The question addressed here is what biaxial strain in the (001) plane gives FeS2 (Pnnm) a maximum zone-centre phonon frequency without LO shift of 448.9 cm⁻¹, allowing a deviation of 2.0 cm⁻¹. It is answered by calculations with PET-OMAD-S in UPET. The available settings are limited to -2, -1, 0, +1 and +2 %.

The first run, at 0 %, gives 458.9 cm⁻¹.

A second run at +1 % is needed to find the direction, since the value so far is too high. It returns 449.2 cm⁻¹.

As this lies within the tolerance around the target value, 448.9 cm⁻¹, the search stops here after two runs.